The task is to identify which of 10 crystals that contain titanium has an electronic permittivity of 5.394 within 0.060. Candidates are calculated one after another with r2SCAN, using the unnamed plane-wave code. For each candidate, the band gap has been obtained in earlier calculations. These values are collected in the table below.

```
candidate   structure  band gap (eV)
TiGeN2O            Cc            3.0
TiGe3N4O2          P1            3.3
Ba2SrTi3O9         Pm            2.5
PbTiO3           P4mm            2.1
HfTi3O8          C222            2.7
SrCaTi2O6       I-42m            2.6
Ba2HfTiO6       Fm-3m            2.9
Sr4TiSnO8        C2/m            3.7
TiSiO4          I-4m2            2.4
Zr2HfTiO8        Amm2            3.2
```

In earlier results for crystals that contain titanium, the band gap and the electronic permittivity mostly change in opposite directions. This relation, limited to crystals that contain titanium, served as a guide in the search.

The first candidate is TiGe3N4O2, for which an electronic permittivity of 4.220 is obtained. This result is too low, so a crystal with a smaller band gap is taken next: Ba2SrTi3O9, with a band gap of 2.5 eV. It gives 5.367. This is within the tolerance of the target, 5.394, and this crystal is therefore identified as the one sought. The search ended after two runs.